Here we search among crystals. There are 8 films that contain molybdenum to choose from. We want a density of states near the Fermi level of 0.80 states/eV per atom (within 0.02 states/eV per atom). Each calculation uses VASP with PBEsol and covers one candidate.

The table below lists the mean nearest-neighbour distance for each candidate. These values come from earlier calculations.

| candidate | crystal structure | film | mean nearest-neighbour distance (Å) |
|---|---|---|---|
| RuWMo(010) | – | 9 Å, Ru at the surface | 2.59 |
| Ti2Mo2CN(100) | I-4m2 | 8.4 Å | 2.01 |
| TiTaMo2(010) | Imm2 | 6.7 Å | 2.65 |
| WMoN(110) | I4_1md | 4.5 Å | 1.97 |
| CrMoCN(11-20) | P3m1 | 5.6 Å | 1.93 |
| VWMo2(001) | – | 10 Å, V at the surface | 2.52 |
| W2MoSi6(100) | C2/m | 3.9 Å | 2.44 |
| NiRuMo(001) | C2/m | 12.0 Å | 2.52 |

In earlier results for films that contain molybdenum, mean nearest-neighbour distance and density of states near the Fermi level mostly rise together. So we pick candidates by their mean nearest-neighbour distance.

Our first calculation is for TiTaMo2(010). It gives 1.23 states/eV per atom. Above the target, so the next candidate should have a smaller mean nearest-neighbour distance. Ti2Mo2CN(100), at 2.01 Å, gives 0.74 states/eV per atom. Since the value is too low, a crystal with a larger mean nearest-neighbour distance is chosen next. This is W2MoSi6(100), with 2.44 Å, and it gives 0.85 states/eV per atom. So far, nothing fits. Our rule, applied to the results, narrows the mean nearest-neighbour distance to the range from 2.01 Å to 2.44 Å. We have no untried crystal in that range. The best we found was W2MoSi6(100), at 0.85 states/eV per atom.